Matching a target refractive index within crystals that contain silicon

Using PBEsol in VASP, candidates among 14 crystals that contain silicon are calculated one by one until one has a refractive index within 0.060 of 2.115.

For each candidate, earlier calculations provide the band gap:

```
candidate      structure  band gap (eV)
ZrSiO4             F-43m          5.018
SiGe3O8             Cmmm          2.227
Si2GeSnO8          I-4m2          1.632
TaIrSi      half-Heusler          0.756
GaSiO3             P-31m          3.747
HfSi3C4             Amm2          0.897
TiSi3O8             C2/m          1.705
ZrHfSi2O8          P-4m2          3.396
SiGe3O8             C2/m          2.238
ZrHfTiSiO8           I-4          3.147
Hf3Si3N8              R3          2.719
TiSiO4               I-4          4.095
HfSiO4           P-42_1m          3.064
Ti2SiGeO8          I-4m2          2.754
```

Earlier results for crystals that contain silicon show that those with a larger band gap mostly have a lower refractive index. This guides the choice of the next candidate. Candidate one, SiGe3O8 (Cmmm), has a refractive index of 2.032. That is too low, so a crystal with a smaller band gap comes next: TiSi3O8, with a band gap of 1.705 eV. It gives 2.141. This is the crystal that was looked for, so the search ends here.